# Searching crystals that contain tin for a given effective hole mass

Here the goal is an effective hole mass of 0.77 mₑ, to within 0.04 mₑ, among 11 crystals that contain tin. I did the calculations one by one with r2SCAN+rVV10 in the unnamed plane-wave code. Here is the band gap for each candidate, taken from earlier calculations:

| candidate | structure | band gap (eV) |
|---|---|---|
| Pt2Sn3S10 | C2/m | 1.6 |
| TiSnPb2O6 | Fm-3m | 3.1 |
| GeSnPb6Se8 | Cm | 0.3 |
| Zr2SnPbO6 | Pmm2 | 1.8 |
| MgGe3Sn2O6 | Pmm2 | 1.0 |
| TiSnPb2O6 | P4mm | 2.8 |
| Si2SnO6 | C222 | 4.0 |
| ZnSn3O4 | P4mm | 1.2 |
| SnPbO2 | Cmc2_1 | 1.8 |
| Sr2HfSnO6 | Fm-3m | 4.9 |
| AlSnTe3 | P-31m | 0.8 |

I chose the next candidate using a trend from earlier results: for crystals that contain tin, a larger band gap mostly means a larger effective hole mass.

The first run, on Si2SnO6, gives 1.89 mₑ. With the value too high, the next candidate is GeSnPb6Se8, with a smaller band gap (0.3 eV). It yields 0.52 mₑ. Fitting a straight line to the last two results, the target should be at a band gap of roughly 1.0 eV. The closest remaining candidate is MgGe3Sn2O6 (1.0 eV), which gives 0.77 mₑ. So this crystal is the answer, after three runs.